### Dependence of the volume per atom of Co3Pd2PtO6 (C2/m) on pressure

The pressure required for Co3Pd2PtO6 (C2/m) to have a volume per atom of 9.840 Å³, within a tolerance of 0.020 Å³, is found through a series of PET-OMAD-S calculations in UPET 0.3.1. Runs can be carried out at 0, 2.5, 5 and 10 GPa, and at no other setting.

A first calculation at 0 GPa yields 10.063 Å³. The value obtained so far is too high. Since pressure lowers the volume per atom, the next run uses 5 GPa, which gives 9.849 Å³. This value lies within the tolerance of the target, so the search stops here.